Our goal is a band gap of 0.83 eV, within 0.05 eV, among 11 crystals of space group Cmc2_1. We run PBE in GPAW on one candidate at a time. The crystal structures had been relaxed with rev-vdW-DF2 before these calculations. We already know the mean atomic mass of all candidates. Here it is:

| candidate | mean atomic mass (u) |
|---|---|
| ZrGeTe4 | 112 |
| Sn2SbS2Cl3 | 66 |
| GePbO2 | 78 |
| GeSnO2 | 56 |
| MgGeO2 | 32 |
| Sn2SbS2Br3 | 83 |
| HfGeTe4 | 127 |
| ZnGeO2 | 43 |
| GeSnTe4 | 117 |
| SnO | 67 |
| Sn2SbS2I3 | 100 |

Earlier results for crystals of space group Cmc2_1 show that those with a higher mean atomic mass mostly have a smaller band gap. We use this to guide the choice.

The search begins with SnO. Its band gap is 1.29 eV. Too high. We pick Sn2SbS2Br3, whose mean atomic mass is higher at 83 u, and obtain 0.83 eV. We found it: Sn2SbS2Br3 comes out at 0.83 eV, within tolerance, after two runs.